Our question: at what share of Se replaced by Te does the mean nearest-neighbour distance of Sb2Se3 (single layer) reach 2.86 Å, within 0.01 Å? We answer it with PBEsol calculations in VASP 6.6.1. Runs are possible at 0, 33.3, 66.7, 83.3 and 100 %, and at no other setting.

First try: 33.3 %. This gives 2.74 Å. Too low. We need a second point to see which way the value moves. At 83.3 % it is 2.86 Å. The result lies within the tolerance. The search is over after two runs.